Dependence of the mean nearest-neighbour distance of Al2Ga2InP5 (R3m) on biaxial strain in the (11-20) plane

At which biaxial strain in the (11-20) plane does Al2Ga2InP5 (R3m) attain a mean nearest-neighbour distance of 2.4161 Å, within 0.0040 Å? The question was addressed by a series of PET-MAD-S 1.6 calculations in UPET. Calculations are available only at -3, -1.5, 0, +1.5 and +3 %.

The first setting tested was 0 %, giving 2.3789 Å. As the result is too low and stretching a crystal usually moves its atoms apart, the search was moved accordingly. With +3 %, 2.4162 Å was obtained. With this result inside the tolerance, the search was concluded after two runs. Interpolation between the runs indicates that exactly 2.4161 Å would be reached at about +2.99 %.